The task: find among 17 crystals that contain germanium one whose band gap is 2.984 eV, within 0.200 eV. I worked through the candidates one at a time with vdW-DF-cx in VASP. The geometries were relaxed beforehand, using PBE.

The mean atomic mass is already known for all candidates, as listed here:

```json
[
  {"candidate": "Co2Pd2SiGe", "structure": "Pm", "mean atomic mass (u)": 72},
  {"candidate": "Si3Ge5", "structure": "P-43m", "mean atomic mass (u)": 56},
  {"candidate": "YGeSn", "structure": "Cmcm", "mean atomic mass (u)": 93},
  {"candidate": "Mg2ZrGeO6", "structure": "R3", "mean atomic mass (u)": 31},
  {"candidate": "Si9Ge", "structure": "I-4m2", "mean atomic mass (u)": 33},
  {"candidate": "Si2Ge", "structure": "Cm", "mean atomic mass (u)": 43},
  {"candidate": "ZnGeAsP", "structure": "R3m", "mean atomic mass (u)": 61},
  {"candidate": "Mg2TiGeO6", "structure": "R3", "mean atomic mass (u)": 27},
  {"candidate": "CrGeTe2", "structure": "Pnnm", "mean atomic mass (u)": 95},
  {"candidate": "Si4GeC3", "structure": "P-43m", "mean atomic mass (u)": 28},
  {"candidate": "Mg2HfGeO6", "structure": "R3", "mean atomic mass (u)": 40},
  {"candidate": "Si3Ge", "structure": "C2/m", "mean atomic mass (u)": 39},
  {"candidate": "Si3Ge5", "structure": "P3m1", "mean atomic mass (u)": 56},
  {"candidate": "Mg2GeSnO6", "structure": "R3", "mean atomic mass (u)": 34},
  {"candidate": "Si5Ge6Sn", "structure": "Cm", "mean atomic mass (u)": 58},
  {"candidate": "GaGeBiS4", "structure": "I-4m2", "mean atomic mass (u)": 69},
  {"candidate": "FeGe", "structure": "P2_13", "mean atomic mass (u)": 64}
]
```

Among crystals that contain germanium, earlier results suggest that a higher mean atomic mass mostly goes with a smaller band gap. That gave me a way to choose. First up is Si3Ge5 (P3m1), with a band gap of 0.261 eV. Since the value is too low, I chose Mg2TiGeO6, with a mean atomic mass of 27 u, which is lower. The result is 3.133 eV. That meets the target of 2.984 eV, so this crystal is the one.